**Finding the thickness of a film with (11-20) faces that gives WN (WC type) the wanted work function**

We seek the thickness of a film with (11-20) faces at which WN (WC type) attains a work function of 4.56 eV to within 0.01 eV, determining it through r2SCAN calculations in GPAW. It should be kept in mind that the available settings are limited to 5.7, 7.1, 8.5 and 10 Å.

Starting at 8.5 Å, one obtains 4.49 eV.
Being too low, the value calls for a second run to find the direction, and at 7.1 Å this yields 4.53 eV.
Continuing in the same direction, the next run at 5.7 Å returns 4.56 eV.
This value is within the tolerance of the target, so no further runs were needed, and the search was complete after three runs.